## Finding the share of Ti replaced by Nb that gives TiMnP2 (P-3m1) a target density of states near the Fermi level

We look for the share of Ti replaced by Nb at which TiMnP2 (P-3m1) has a density of states near the Fermi level of 0.70 states/eV per atom, within 0.01 states/eV per atom, using PBE calculations in VASP. Calculations are available only at the following settings: 0, 33.3, 66.7 and 100 %.

The first run, at 100 %, gives 0.62 states/eV per atom.

Starting at an extreme setting gave a value below the target. The remaining candidates therefore all lie on one side, and 66.7 % is tried next. The result is 0.66 states/eV per atom.

Drawing a straight line through the last two results puts the target near 33 %. At the nearest setting, 33.3 %, the result is 0.69 states/eV per atom.

Here the result meets the tolerance, and the search ends.